## Selecting a crystal by formation energy from crystals of space group Cm that contain phosphorus

Among 10 crystals of space group Cm that contain phosphorus, we look for one whose formation energy equals -0.27 eV/atom, within 0.02 eV/atom, calculating one candidate after another with LDA in CP2K.

For each candidate, earlier calculations supply the volume per atom, shown in the table that follows.

```json
[
  {"candidate": "AlB4PN4", "volume per atom (Å³)": 11.202},
  {"candidate": "Al5GaSb2P4", "volume per atom (Å³)": 22.446},
  {"candidate": "GaAlP2", "volume per atom (Å³)": 19.864},
  {"candidate": "Al5GaP4N2", "volume per atom (Å³)": 16.213},
  {"candidate": "Ag2PS4N", "volume per atom (Å³)": 17.690},
  {"candidate": "In3AsP2", "volume per atom (Å³)": 25.760},
  {"candidate": "AlGaIn3AsP4", "volume per atom (Å³)": 23.195},
  {"candidate": "Ga5BP6", "volume per atom (Å³)": 18.066},
  {"candidate": "AlGa3InAs3P2", "volume per atom (Å³)": 22.190},
  {"candidate": "AlB5P2N4", "volume per atom (Å³)": 10.858}
]
```

Among crystals of space group Cm that contain phosphorus, a larger volume per atom mostly goes with a higher formation energy, according to earlier results. The search uses this to choose among the candidates.

A calculation on AlGa3InAs3P2 opens the search and returns -0.36 eV/atom. Since the value is too low, the next choice is AlGaIn3AsP4, with a larger volume per atom of 23.195 Å³. The calculation returns -0.32 eV/atom. Joining the last two results by a straight line gives a volume per atom of roughly 24.451 Å³. We take In3AsP2 (25.760 Å³), the nearest candidate left, and obtain -0.21 eV/atom. No untried candidate has volume per atom between 23.195 Å³ and 25.760 Å³, which is where the results and the search rule place the wanted crystal. The search therefore ends here. The closest value comes from AlGaIn3AsP4, with -0.32 eV/atom.